**Screening crystals of space group P3m1 for a target volume per atom**

Among 11 crystals of space group P3m1, we seek one with a volume per atom of 14.38 Å³ ± 0.80 Å³, computing candidates in turn with LDA using VASP.

For guidance, the mean atomic mass of each candidate is listed:

| candidate | mean atomic mass (u) |
|---|---|
| Al2Ga2Se3S | 57.80 |
| Al3NiPd | 49.21 |
| Al2InSb3 | 89.01 |
| HfTiVN3 | 53.22 |
| Mo2TeSe3 | 92.74 |
| HfTiWN3 | 75.37 |
| Zr2HfC2N | 66.49 |
| ZnCuO2 | 40.23 |
| TaVSi | 86.66 |
| InAgAu3 | 162.72 |
| GaInSb2 | 107.02 |

Among crystals of space group P3m1, a higher mean atomic mass has mostly gone with a larger volume per atom in earlier results, and this guides the search. GaInSb2 is tried first, with a volume per atom of 30.71 Å³. This is too high, so a crystal with a lower mean atomic mass follows: Al3NiPd (49.21 u), giving 14.33 Å³. The search stops here: this is the crystal sought.